We search 12 crystals that contain oxygen for an electronic permittivity of 4.02, within 0.20, running r2SCAN+D3(BJ)-ATM in the unnamed code on a single candidate at each step.

Earlier calculations give the minimum direct gap of each candidate, as listed below.

| candidate | minimum direct gap (eV) |
|---|---|
| GaCuO2 (R-3m) | 2.227 |
| GeO2 (rutile) | 2.579 |
| AlGaAu2O4 (R-3m) | 2.168 |
| CaAlAsO (P6_3mc) | 3.018 |
| SrO (rock salt) | 3.870 |
| ZnCO3 (R-3c) | 5.350 |
| ZnSnO3 (R3c) | 2.050 |
| AlGaCu2O4 (R-3m) | 2.685 |
| Sr2ZrTiO6 (I4/m) | 3.162 |
| CdH2O2 (P-3m1) | 2.667 |
| CaInAsO (P6_3mc) | 1.336 |
| ZnGeO3 (R-3) | 3.410 |

Among crystals that contain oxygen, a larger minimum direct gap mostly goes with a lower electronic permittivity, according to earlier results. The search uses this to choose among the candidates.

We start with SrO, which gives 3.52.

This is too low, so the next candidate has a smaller minimum direct gap: ZnGeO3, at 3.410 eV. It gives 4.00.

That identifies the crystal in question, which ends the search after two runs.